This section describes a search for the biaxial strain in the (010) plane at which the calculated volume per atom of Li2Ga (Cmcm) equals 15.617 Å³ within 0.010 Å³. All runs used PET-OMat-S as implemented in UPET 0.3.1. Runs are available at 0, +0.5, +1 and +1.5 % and at no other settings.

We began at 0 %, which yields 15.525 Å³.

The current value is too low. As stretching a crystal usually gives it more volume, the appropriate next setting is +0.5 %, and this yields 15.611 Å³.

With the target of 15.617 Å³ now matched within the tolerance, the search ends after two runs.